Which of 9 crystals that contain sulfur has a minimum direct gap of 3.53 eV, within 0.10 eV? The minimum direct gap is calculated for one candidate at a time with HSE06@PBE in GPAW 26.7.0. The structures used here had been relaxed beforehand with a different method, r2SCAN. The following table lists the candidates with their mean atomic mass, which is known beforehand.

```
candidate	structure	mean atomic mass (u)
ZrHfSn2S8	C2/m	64
Mg3Hg3SeS5	P3m1	76
TlBiS2	R-3m	119
MgCdS2	R-3m	50
HgPbS2	R3m	118
BaMgSO	Cmcm	52
La3AgSiS7	P6_3	65
CdHgS2	Pca2_1	94
Sr2SnS4	Ama2	60
```

For crystals that contain sulfur, earlier results suggest that the mean atomic mass and the minimum direct gap mostly move in opposite directions. Candidates with a higher mean atomic mass are therefore expected to have a smaller minimum direct gap.

1. The first run is for TlBiS2 and gives 0.88 eV.
2. The value is too low, so the search turns to a lower mean atomic mass: Sr2SnS4, at 60 u, gives 3.57 eV.

With this the search is complete. This crystal meets the target of 3.53 eV within the tolerance.